At which strain along [100] under uniaxial stress does the minimum direct gap of AlB5P6 (Cm) come to 1.33 eV, within 0.01 eV? This is determined with PBE in VASP. Calculations are available for -1.6, -0.8, 0, +0.8 and +1.6 % only.

At 0 %, the first run yields 1.42 eV. With the value too high and only one run available, the direction is unknown. A second run is therefore made at +1.6 %, giving 1.50 eV. The target is estimated at about −1.80 % by a straight line through the last two points. A run at −1.6 %, the nearest available setting, gives 1.33 eV. With this, the tolerance is satisfied. In total, three runs were made.